Selecting by density from a set of crystals of space group P6/mmm

Which of 8 crystals of space group P6/mmm has a density of 7.6 g/cm³, within 0.3 g/cm³? The density is calculated with PBE in VASP 6.6.1, one candidate at a time.

We already know the mean atomic mass of all candidates:

```
candidate	mean atomic mass (u)
ScRe6Ge6	122.92
Cs2Zn3SN2	65.25
Cs2Zn3TeN2	77.20
Zn2Bi	113.25
CdBi2	176.79
Ag2Hg	138.78
ScMn6Sn6	83.60
KFe2Hg9	163.01
```

For crystals of space group P6/mmm, earlier results suggest that the density tends to be higher when the mean atomic mass is higher. We let this guide the search.

We start with Zn2Bi. The calculation gives 8.5 g/cm³. Too high. We therefore choose ScMn6Sn6, whose mean atomic mass is lower (83.60 u), and find 8.0 g/cm³. The result is above the target. The next candidate should have a lower mean atomic mass, so we take Cs2Zn3TeN2 (77.20 u) and obtain 4.1 g/cm³. Let us take stock. The rule behind the search, applied to the results we have, says the wanted crystal should have a mean atomic mass from 77.20 u to 83.60 u. Checking the untried candidates shows that none has a value there. The search therefore finishes without a match, and the closest result is still ScMn6Sn6's, at 8.0 g/cm³.